**Target volume per atom for HfSeS (P2_1/m): scan of strain along [001] under uniaxial stress**

The volume per atom of HfSeS (P2_1/m) is to reach 23.90 Å³ within 0.02 Å³. The strain along [001] under uniaxial stress needed is found by calculations with r2SCAN+rVV10 in VASP. Runs are possible only at -1.6, -0.8, 0, +0.8 and +1.6 %.

First run at -0.8 % gives 23.79 Å³. +0.8 % comes next, because the value is too low and stretching a crystal usually gives it more volume. It yields 24.02 Å³. A straight line through the last two results points to about -0.03 %. The nearest setting, 0 %, gives 23.90 Å³. That matches 23.90 Å³ within tolerance, and the search stops here, after three runs.

Below are all runs, in the order they were made.

```
strain (%)  volume per atom (Å³)
-0.8                       23.79
0.8                        24.02
0                          23.90
```